This page records a search among 12 crystals of three elements for a maximum zone-centre phonon frequency without LO shift of 344.95 cm⁻¹, with a tolerance of 20.00 cm⁻¹. Each candidate is calculated in turn with PET-OMat-S in UPET. The table below lists the mean nearest-neighbour distance for each candidate, taken from earlier calculations.

```
candidate,structure,mean nearest-neighbour distance (Å)
Al2Cu2Pt,C2/m,2.566
PdPt3Si4,Pm,2.434
Mg5Co9Sb7,P-6,2.574
MgCuTe2,P3m1,2.647
Co2PtSi3,P4/mmm,2.464
In6SbAs5,P3m1,2.692
Zr2HfIn,Heusler,3.069
Ti4MoN3,P6_3/mmc,2.191
Na6GeTe,P-6m2,2.992
SrTiGa4,P6/mmm,2.689
Ta2CrC3,P-3m1,2.166
Al3Ni2Cu3,P4mm,2.489
```

The choice is guided by earlier results for crystals of three elements, in which candidates with a larger mean nearest-neighbour distance mostly have a lower maximum zone-centre phonon frequency without LO shift.

The search begins with Mg5Co9Sb7, giving 274.67 cm⁻¹. The result is too low. Choosing a smaller mean nearest-neighbour distance, we take PdPt3Si4, whose mean nearest-neighbour distance is 2.434 Å, and get 400.60 cm⁻¹. The linear estimate from the last two results is a mean nearest-neighbour distance of about 2.496 Å. The closest remaining candidate is Al3Ni2Cu3, at 2.489 Å, which gives 354.64 cm⁻¹. This is the crystal in question, found after three runs.